We have 14 crystals of space group R3m and want one whose maximum zone-centre phonon frequency without LO shift is 792.79 cm⁻¹, plus or minus 20.00 cm⁻¹. One candidate at a time, we calculate it with r2SCAN in the unnamed code.

Earlier calculations give us the bulk modulus for each candidate. They are collected here:

```
candidate   bulk modulus (GPa)
Si3Ge                       91
ZnS                         78
GaIn3SbP3                   64
HfVWC2                     251
InBSbP                      77
ZnSiN2                     189
Al2AsP                      83
KNbO3                      125
Al2PN                      122
MgGaInO4                   169
Be3CdSeS3                   78
ZnGeN2                     167
ZnBe3Te2S2                  70
MgAlInO4                   175
```

Among crystals of space group R3m, a higher bulk modulus has mostly gone with a higher maximum zone-centre phonon frequency without LO shift in earlier results, so we can use the bulk modulus as a guide.

The first candidate is Al2AsP, which gives 421.55 cm⁻¹. We're under the target, so the next candidate should have a higher bulk modulus. ZnSiN2 has 189 GPa, and it comes out at 1024.96 cm⁻¹. A straight line through the last two results puts the target at a bulk modulus of about 148 GPa. Of the crystals left, ZnGeN2 comes nearest with 167 GPa, and it gives 793.16 cm⁻¹. This is close enough to the target of 792.79 cm⁻¹, so the search can stop with this crystal.